### Finding the biaxial strain in the (110) plane at which InSb (zinc blende) reaches a target maximum zone-centre phonon frequency without LO shift

At which biaxial strain in the (110) plane does the maximum zone-centre phonon frequency without LO shift of InSb (zinc blende) reach 178.4 cm⁻¹, within 0.4 cm⁻¹? Calculations with r2SCAN in VASP 6.6.1 answer this. Runs can only be done at -1, 0, +1 and +2 %. Nothing in between is available.

A first run at 0 % gives a value of 174.0 cm⁻¹.

The value is below the target. To find the direction, a second run is made at +2 %, giving 169.3 cm⁻¹.

A straight line through the two latest runs crosses the target at about −1.9 %. The run at −1 %, nearest to this, gives 178.2 cm⁻¹.

That is close enough to the target of 178.4 cm⁻¹, so the search stops here after three runs.